### NiPt (P4/mmm): matching a target volume per atom through the uniaxial strain along z

The task was to find the uniaxial strain along z that brought the volume per atom of NiPt (P4/mmm) to 12.72 Å³, within 0.04 Å³. Each run was a PBEsol calculation done in the unnamed code. We restricted ourselves to -4.7, -0.71, 0 and +1.18 %, because no calculations could be carried out at any other setting.

The first run, at 0 %, gave 12.84 Å³. At this point the value was too high. We knew that stretching a crystal usually gives it more volume, so we chose -0.71 % as the next setting, on the side that this pointed to. It gave 12.74 Å³. That was close enough, and the search ended here.